# Screening crystals of space group P-3m1 by formation energy

Which of 11 crystals of space group P-3m1 has a formation energy of -1.095 eV/atom, within 0.090 eV/atom? We calculate the formation energy one candidate at a time with r2SCAN in VASP. Earlier calculations give the mean nearest-neighbour distance of each candidate, as the following table lists.

| candidate | mean nearest-neighbour distance (Å) |
|---|---|
| CsKBr2 | 3.42 |
| MnCdTe2 | 2.97 |
| Mg4ZnCdO6 | 2.13 |
| Nb4AlRuC2 | 2.34 |
| GdInO3 | 2.24 |
| Ti5NbN6 | 2.12 |
| Ta4V6SiSn | 2.61 |
| Ba3CaRu2O9 | 2.15 |
| CdPb2Te2S | 3.02 |
| TaV | 2.63 |
| Hf2TiC3 | 2.26 |

To choose candidates, we use a trend from earlier results: among crystals of space group P-3m1, a larger mean nearest-neighbour distance mostly comes with a higher formation energy. We start with MnCdTe2, which gives -0.447 eV/atom. We need a smaller mean nearest-neighbour distance and take TaV, with 2.63 Å. It returns 0.375 eV/atom. This result for TaV departs from the target despite its mean nearest-neighbour distance, so the rule of thumb has limits. The search goes on. Since the value is too high, we choose Ti5NbN6, with a smaller mean nearest-neighbour distance of 2.12 Å, and obtain -1.844 eV/atom. A straight line through the last two results places the target at a mean nearest-neighbour distance of about 2.29 Å. Among the remaining candidates, Hf2TiC3 comes nearest, with 2.26 Å, and gives -1.099 eV/atom. With this the target -1.095 eV/atom is reached, and this crystal is our answer. The search uses four runs.